This search looks for the biaxial strain in the (001) plane at which the minimum optical phonon frequency of AlRu (CsCl type) equals 323 cm⁻¹, with a tolerance of 2 cm⁻¹. The calculations are done with PBE in CP2K 2026.2. Calculations are available only at -3, -1.5, +1.5 and +3 %.

The search begins at +1.5 %, which gives 297 cm⁻¹.

A second point is needed, as the first is too low and says nothing about the trend. At +3 % the value is 283 cm⁻¹.

By a linear estimate from the two most recent runs, the target lies at about −1.3 %. At −1.5 %, the nearest available setting, the result is 319 cm⁻¹.

The value moved toward the target without reaching it, so the search continues to −3 %. There the result is 324 cm⁻¹.

This meets the tolerance. The search is complete.